We require the biaxial strain in its plane that brings the electron affinity of SbI3 (single layer) to 3.980 eV (tolerance 0.010 eV). Runs were made with VASP 6.6.1 at the r2SCAN level. Runs are limited to -1.6, -0.8, 0, +0.8 and +1.6 %, and no intermediate settings are available.

A first calculation at 0 % yields 3.925 eV.

The result falls short of the target, but one run cannot show the trend. A second run at +1.6 % gives 4.031 eV.

On a linear estimate the target lies at roughly +0.83 %, so the next run was at +0.8 %. It gives 3.979 eV.

This is within tolerance of the target, so the search ends after three runs.